**Picking, from point defects in crystals that contain scandium, a crystal with a chosen defect formation energy**

Among 15 point defects in crystals that contain scandium, we search for one with a defect formation energy of 4.195 eV within 0.400 eV, calculating each candidate separately with PBEsol in VASP.

From earlier calculations we already have the outward shift of the neighbours for every candidate:

```
candidate   crystal structure                                                                                       defect  mean outward shift of neighbours (Å)
YScTa2O8                   P2                                     O vacancy (next to 1 Sc, 1 Ta and 1 Y), cell of 23 atoms                                 -0.03
Sc2AlIn2N5               C2/m                                          N vacancy (next to 2 In and 4 Sc), cell of 29 atoms                                 -0.01
ScAlGaInN4               P2/m                                                          In-on-Al antisite, cell of 32 atoms                                  0.12
Sc2Al2InN5               R-3m                                                                 In vacancy, cell of 39 atoms                                  0.09
Y2Sc3InN6                C2/m                                                           In-on-Y antisite, cell of 24 atoms                                  0.00
ScInCu2O4               P-3m1                                                                 In vacancy, cell of 31 atoms                                  0.18
ScInSi2O7                  C2                                                                 Si vacancy, cell of 32 atoms                                  0.36
ScInN2                   P3m1  N vacancy (next to 1 In and 3 Sc), −1% biaxial strain in the (0001) plane, cell of 35 atoms                                 -0.03
ScGaO3                    R32                                                                 Ga vacancy, cell of 39 atoms                                  0.23
YScAlN3                  P3m1                                                                  Y vacancy, cell of 23 atoms                                  0.11
Sc2TiAgN4               P-6m2                                                          Ti-on-Ag antisite, cell of 32 atoms                                 -0.22
ScInO3               P6_3/mmc                                                    O vacancy (3-fold site), cell of 29 atoms                                  0.00
ScAuGe                 P6_3mc                                                                 Sc vacancy, cell of 35 atoms                                 -0.05
MgSc2S4                spinel                                                          Sc-on-Mg antisite, cell of 28 atoms                                 -0.01
Sc4InN5                  I4/m                                          N vacancy (next to 1 In and 5 Sc), cell of 29 atoms                                  0.06
```

Among point defects in crystals that contain scandium, earlier results show that the defect formation energy is mostly higher where the outward shift of the neighbours is larger. This rule guides the search. The first candidate is the N vacancy in Sc2AlIn2N5, whose defect formation energy comes out as 2.545 eV. As the value falls short of the target, the next candidate should have a larger outward shift of the neighbours. This is the N vacancy in Sc4InN5, at 0.06 Å, which gives 3.013 eV. A straight line through the last two results puts the target at an outward shift of the neighbours of about 0.24 Å. Of the remaining candidates, the Ga vacancy in ScGaO3 (0.23 Å) comes nearest and gives 9.255 eV. Next, a linear estimate gives an outward shift of the neighbours of about 0.09 Å, and the In vacancy in Sc2Al2InN5, with 0.09 Å, is the closest candidate left. It gives 4.192 eV. With this crystal the search ends after four runs.